We search for the pressure that brings the lattice parameter c of MoSi2 (I4/mmm) to 7.661 Å, allowing 0.005 Å, using LDA in CP2K 2026.2. Only the settings 0, 3, 6 and 12 GPa can be computed, and the search is restricted to them.

The first run, at 6 GPa, gives 7.708 Å.

So far the result is too high. It is known that pressure usually shortens the lattice parameters. This points to 12 GPa as the next setting, which yields 7.659 Å. With this, the target is met and the search is complete.